Candidates: 10 crystals of space group Pmmm. Target net spin moment per atom: 1.24 μB, within 0.04 μB. Method: vdW-DF-cx in SIESTA 5.4.2, one candidate at a time.

Each candidate has a density of states near the Fermi level from earlier calculations. These are listed below.

```
candidate  DOS within 0.2 eV of the Fermi level (states/eV per atom)
Fe2NiPt                                                        0.628
FeCoCuPd                                                       0.816
FeCoPdRh                                                       1.070
FeNiPdPt                                                       0.864
MnNiPdPt                                                       0.943
CoNiPdPt                                                       1.433
Co2NiPt                                                        1.148
Mn2NiPt                                                        0.590
FeCoNiPd                                                       0.775
MnFeCoPd                                                       0.874
```

Earlier results cover crystals of space group Pmmm. In these, the net spin moment per atom is mostly smaller where the density of states near the Fermi level is higher. The search uses this as a guide. Candidate one is FeNiPdPt. Result: 1.16 μB. This undershoots. The search turns to FeCoCuPd, whose density of states near the Fermi level is lower at 0.816 states/eV per atom. The result is 1.22 μB. The result for FeCoCuPd is 1.22 μB, which meets the target. The search is done.